My aim is a crystal among 11 films with (110) faces with an ionisation energy of 6.7 eV, give or take 0.1 eV. I run PBE calculations in GPAW for one candidate after another.

Before choosing, I collected the band gap of each candidate from earlier calculations, as shown in the following table.

```
candidate        crystal structure                    film  band gap (eV)
K6BrCl5(110)                  P2/m                   7.9 Å           3.36
MgSiAs2(110)                 I-42d                   6.3 Å           0.39
NaBr(110)                rock salt                   8.5 Å           3.67
NbNO(110)                   I4_1md                   8.4 Å           1.74
GaAs(110)                        –  8 Å, As at the surface           0.98
AlSb(110)              zinc blende                   4.4 Å           1.44
MgSe(110)              zinc blende                   4.2 Å           3.09
Cs2CaZnBr6(110)              Fm-3m                  15.7 Å           2.66
ZrO2(110)                 I4_1/amd                   5.7 Å           3.89
Ga3B2N5(110)                     –   8 Å, B at the surface           1.01
ZnF2(110)                   rutile                  10.2 Å           3.04
```

Earlier results for films with (110) faces indicate that the ionisation energy tends to be higher when the band gap is larger, so I chose candidates with this in mind. Starting with AlSb(110), I get 5.1 eV for the ionisation energy. The value is too low. So the next pick is K6BrCl5(110), whose band gap is larger, at 3.36 eV. It gives 5.3 eV. The value is below the target. I therefore chose ZrO2(110), with its larger band gap of 3.89 eV, and got 6.7 eV. This crystal is the one that matches the target of 6.7 eV, so the search is complete.